## Search among crystals that contain lead for a specified minimum direct gap

Which of 13 crystals that contain lead has a minimum direct gap of 1.5 eV, to within 0.1 eV? Candidates are calculated one after another with r2SCAN in the unnamed code. All structures used here were previously relaxed with PBEsol. The mean atomic mass of each candidate is already known and is listed below.

| candidate | structure | mean atomic mass (u) |
|---|---|---|
| Pb4Te2SeS | P2/m | 149 |
| Ba2ZrPbO6 | I4/m | 67 |
| ZrHf2Pb3O9 | Cm | 81 |
| ZrHfSn2Pb4O12 | Amm2 | 76 |
| Hf2Pb3S7 | I4/mmm | 100 |
| Pb3TeSeS | P3m1 | 143 |
| Pb4SeS3 | R-3m | 125 |
| CdPb6Se7 | R-3m | 136 |
| ZrTi2Pb3O9 | Cm | 64 |
| WPbS4 | I4_1/a | 87 |
| ZrSn2Pb3O9 | Cm | 73 |
| Zr2Pb3Se7 | I4/mmm | 113 |
| Tl2Pb3O5F2 | I4/mmm | 96 |

For crystals that contain lead, previous results show a tendency for the minimum direct gap to be smaller where the mean atomic mass is higher. This is used to guide the search.

The search begins with Ba2ZrPbO6, for which the calculated minimum direct gap is 2.7 eV.

That is too high, so the next candidate has a higher mean atomic mass: Tl2Pb3O5F2, at 96 u. It gives 1.7 eV.

Linear estimation from the two latest results points to a mean atomic mass near 102 u. The remaining candidate closest to this is Hf2Pb3S7 (100 u), for which the result is 1.5 eV.

The result is within the tolerance, and the search ends with this crystal.